LiZnP (half-Heusler): Poisson's ratio as a function of pressure

This entry seeks the pressure at which LiZnP (half-Heusler) has a Poisson's ratio of 0.2219. A deviation of 0.0030 is accepted. The runs use PBEsol in Quantum ESPRESSO. Only the settings 0, 3, 6 and 12 GPa are available for runs.

A first calculation at 0 GPa yields 0.1939. The first setting tried was the outermost one available. The value it produced was too low. Only one direction is left open. The next run uses 3 GPa and returns 0.2124.

More of the same change is needed. At 12 GPa the value is 0.2572. A linear estimate from the last two runs puts the target near 4.9 GPa. The run is made at 6 GPa, the closest setting. The result is 0.2292. The results for 3 GPa and 6 GPa straddle 0.2219. The two settings are neighbours, so no setting lies between them. Neither result is close enough. The closest setting is 6 GPa, with a value of 0.2292. The target would be reached at about 4.7 GPa on a straight line.